Search among crystals of space group R-3m for a specified mean nearest-neighbour distance

The task is to find, among 14 crystals of space group R-3m, one whose mean nearest-neighbour distance equals 2.4940 Å within 0.0400 Å. Each candidate is calculated in turn with VASP at the r2SCAN level. The mean atomic mass of each candidate is already known and is listed below.

\begin{tabular}{lr}
\hline
candidate & mean atomic mass (u) \\
\hline
TaMoSi2 & 83.27 \\
BaGe3 & 88.81 \\
YHg & 144.75 \\
Ta5W2C7 & 96.89 \\
TlAgO2 & 86.06 \\
Sc4Cu3AgO8 & 37.90 \\
Nb2VB6 & 33.51 \\
RbKInCuCl6 & 51.56 \\
Zn2PdPtO4 & 62.03 \\
SnP3 & 52.91 \\
CdPb3Te2Se2 & 143.39 \\
Au & 196.97 \\
SiGe3 & 61.49 \\
YAlN2 & 35.98 \\
\hline
\end{tabular}

The choice is guided by earlier results for crystals of space group R-3m, in which the mean nearest-neighbour distance is mostly larger where the mean atomic mass is higher.

A first calculation is made for SiGe3, giving 2.4133 Å. The value falls short of the target. Next, TaMoSi2 is chosen for its higher mean atomic mass (83.27 u), and 2.5146 Å is obtained. This crystal is accordingly taken as the one that was looked for, and no further crystals are examined.